In this example we ask at which strain along [010] under uniaxial stress the uniaxial stress of B2PN (Cm) reaches -7.69 GPa, within 0.80 GPa. We answer the question with calculations using PBE+D3(BJ) in Quantum ESPRESSO. The available settings are limited to -1.5, -0.75, +0.75 and +1.5 %, and the answer must be sought among these.

A first calculation is made at +0.75 %. The result is 3.86 GPa. Our result is too high, and we use what is known to decide the next step. As more stretching needs more tensile stress, the appropriate setting is -1.5 %. With it we obtain -7.43 GPa. Since this value is close enough to the target of -7.69 GPa, the search is complete. It took two runs.